I looked for the biaxial strain in the (001) plane at which the band gap of Ta2O5 (Pmmn) hits 2.302 eV (tolerance 0.020 eV), using PBE in VASP. Runs are only available at -1, -0.5, 0, +0.5 and +1 %.

First run at +1 %, result 2.141 eV. Since the starting run used an extreme setting and fell short, everything left lies on one side of it. +0.5 % is next and gives 2.239 eV.

A linear estimate from the last two runs points to about +0.18 %, so I ran the nearest setting, 0 %: 2.301 eV. That meets the target of 2.302 eV within the tolerance, so no further runs are needed.